For Sc2In (P6_3/mmc), we need the biaxial strain in the (11-20) plane at which its volume per atom comes to 23.129 Å³ within 0.020 Å³. We find it with PBE runs in CP2K. The available settings are -0.5, 0, +0.5 and +1 %, and runs are limited to these.

We start at 0 % and obtain 23.267 Å³. It is known that stretching a crystal usually gives it more volume. As the current value is too high, the search moves to −0.5 % and obtains 23.117 Å³.

Since this falls within the tolerance, no further run is needed. Exactly 23.129 Å³ should lie near −0.460 %, by interpolation between the runs.